Picking from arsenic-doped crystals by substitution energy

Among 15 arsenic-doped crystals I want to find one with a substitution energy of 2.188 eV, within 0.070 eV. The substitution energy is computed with PBE+D3(BJ) in the unnamed code for one candidate after another.

Earlier calculations give me the change in volume per atom for each candidate, as follows.

```
candidate    crystal structure                                                                defect  change in volume (%)
BiSb3Te6                    P1                                            As-doped, cell of 30 atoms                  -2.6
Ti4Te3Se3S2               P3m1                                            As-doped, cell of 36 atoms                  -1.5
Zr2Sn2Se5S3                 Cm                                            As-doped, cell of 24 atoms                  -0.5
TaSeS                     P3m1                                            As-doped, cell of 36 atoms                  -1.4
In4TeSeS2                 P3m1                                            As-doped, cell of 32 atoms                  -0.7
Mo2Te3Se                  P3m1                                            As-doped, cell of 24 atoms                  -1.0
NbMoSe2S2                P-6m2                                            As-doped, cell of 24 atoms                  -0.8
WMo3S8                    Pmm2                                            As-doped, cell of 24 atoms                  -0.4
SiSeS                     Pban                                            As-doped, cell of 48 atoms                  -0.6
PdBi2                   I4/mmm   As-doped, −1.2% biaxial strain in the (001) plane, cell of 27 atoms                  -0.9
W2Mo2Te5Se3                 Pm                                            As-doped, cell of 24 atoms                  -1.9
GaS                       R-3m  As-doped, +2.4% biaxial strain in the (0001) plane, cell of 64 atoms                  -0.7
InSbTe2S                   R3m                                            As-doped, cell of 35 atoms                  -1.4
SnSeS                     P3m1                                            As-doped, cell of 27 atoms                  -2.2
Nb2W2Se3S5                P3m1                                            As-doped, cell of 36 atoms                   0.1
```

Earlier results for arsenic-doped crystals show that those with a larger change in volume per atom mostly have a higher substitution energy. I use this to guide my choice. The first candidate is As-doped Mo2Te3Se. It gives 1.074 eV. Since the value lies below the target, I choose a crystal with a larger change in volume per atom. This is As-doped Nb2W2Se3S5 (0.1 %), which gives 2.148 eV. This is near enough to 2.188 eV, and I take this crystal as the one sought.